A maximum zone-centre phonon frequency without LO shift of 557 cm⁻¹, within 90 cm⁻¹, was sought among 12 crystals that contain caesium by calculating one candidate at a time with PBEsol in the unnamed plane-wave code. Values of the mean nearest-neighbour distance, obtained in earlier calculations, are available for all candidates and are listed below.

```
candidate,structure,mean nearest-neighbour distance (Å)
CsAg2I3,Cmcm,2.978
CsPH2O4,P2_1,1.461
Cs2PtCl6,Fm-3m,2.611
CsSb4F13,I-4,2.058
CsInS2,I4/mcm,2.737
CsCuMoS4,F-43m,2.468
Cs4Au6S5,P31m,2.620
CsCuH2O2,C2,1.431
Cs2PdC2,P-3m1,2.213
Cs2SiF6,Fm-3m,2.033
Cs2InAgCl6,Fm-3m,2.773
CsPH2O4,P2_1/m,1.472
```

Earlier results for crystals that contain caesium show that those with a larger mean nearest-neighbour distance mostly have a lower maximum zone-centre phonon frequency without LO shift. This relation was used to guide the choice of candidates.

First, CsPH2O4 (P2_1) was calculated, yielding a maximum zone-centre phonon frequency without LO shift of 2527 cm⁻¹. As the value exceeded the target, CsCuMoS4, whose mean nearest-neighbour distance is larger at 2.468 Å, was calculated next and gave 528 cm⁻¹. With this, the sought crystal was found after two runs in total.